We screen 12 crystals with the half-Heusler structure for an elastic constant C12 of 179.9 GPa, allowing 5.0 GPa, with sequential PET-OMat-S calculations in UPET. Earlier calculations provide the mean nearest-neighbour distance of each candidate, listed in the following table.

```
candidate,mean nearest-neighbour distance (Å)
WMoSi,2.59
InAuBi,2.99
PdMoSi,2.56
GaAuSi,2.64
NiMoSi,2.42
PtMoSi,2.57
LiAgSe,2.72
NiRuSi,2.39
LuPdSb,2.82
HfAlPd,2.68
FeNiSb,2.54
ScAuGe,2.72
```

The choice of candidates follows a trend seen in earlier results for crystals with the half-Heusler structure. In these, a larger mean nearest-neighbour distance usually comes with a lower elastic constant C12.

The search begins with PdMoSi, which yields 148.7 GPa.

The result lies below the target, which points to NiMoSi with its smaller mean nearest-neighbour distance of 2.42 Å. It yields 147.2 GPa.

Against expectation, the result for NiMoSi is further from the target, so the mean nearest-neighbour distance gives only partial guidance. We keep searching. A smaller mean nearest-neighbour distance should raise the result, so we calculate NiRuSi, with 2.39 Å, and find 181.7 GPa.

With this result inside the tolerance, the search identifies this crystal and concludes after three runs.